### How to set the pressure so that SnSe2 (CdI2 type) reaches a chosen lattice parameter c

To find the pressure that brings the lattice parameter c of SnSe2 (CdI2 type) to 5.4713 Å (within 0.0200 Å), I ran a series of LDA calculations with CP2K 2026.2. The choice is limited to 0, 1, 2 and 4 GPa, so any answer has to be one of those.

Starting at 0 GPa, the run gives 5.9014 Å.
The value so far is too high. Since pressure usually shortens the lattice parameters, the next setting to try is 2 GPa, and that gives 5.6697 Å.
From the last two results, a straight line hits the target at roughly 3.7 GPa. The nearest setting, 4 GPa, gives 5.4736 Å.
The result is within the tolerance around the target, which ends the search after three runs.